Matching a desired band gap within a set of crystals of space group Cm

This search goes through 9 crystals of space group Cm to find one with a band gap of 0.345 eV within 0.080 eV. The calculations use PBE in ABINIT 10.8.3, one crystal at a time. To guide the choice, the table below gives the known mean atomic mass of every candidate.

| candidate | mean atomic mass (u) |
|---|---|
| Mg2Hg2TeSe3 | 101.8 |
| AlGa7As5P3 | 61.4 |
| Al3Ga4InN8 | 36.7 |
| Al4GaBN6 | 22.7 |
| Al3Ga2InN6 | 34.9 |
| AlGa5P6 | 46.8 |
| Al5GaAsP5 | 36.2 |
| Rb2Sn4Br5Cl5 | 76.4 |
| Al3In4BN8 | 41.4 |

Among crystals of space group Cm, a higher mean atomic mass has mostly gone together with a smaller band gap in earlier results. The search uses this as a guide.

For Al5GaAsP5, the first crystal calculated, the result is 1.525 eV. The result lies above the target. We therefore move to a higher mean atomic mass and calculate AlGa7As5P3 (61.4 u), which yields 0.737 eV. Following a straight line through the last two results, the target should lie near a mean atomic mass of 73.9 u. The closest remaining candidate, Rb2Sn4Br5Cl5 at 76.4 u, gives 2.819 eV. Contrary to the rule of thumb, Rb2Sn4Br5Cl5 lies further from the target than before. So the mean atomic mass does not decide alone, and we go on. To bring the value down, we go to a higher mean atomic mass. The candidate Mg2Hg2TeSe3, at 101.8 u, gives 0.304 eV. The search is complete after four runs, with this crystal as the result.